Question: at which biaxial strain in the plane normal to [111] does the shortest interatomic distance of TiC (rock salt) reach 2.152 Å, within 0.001 Å? Calculations with r2SCAN in the unnamed code answer it. Runs can be made only at -2.5, -2.08, -1.67, -1.25, -0.83, -0.42 and 0 %. Settings in between cannot be run.

At 0 %, the first run gives 2.164 Å. Because stretching a crystal usually moves its atoms apart and the current value is too high, the next setting to try is -0.83 %. This yields 2.155 Å. From the last two runs, a straight line puts the target at about -1.11 %. At -1.25 % the value is 2.151 Å. The tolerance is met. The search stops here.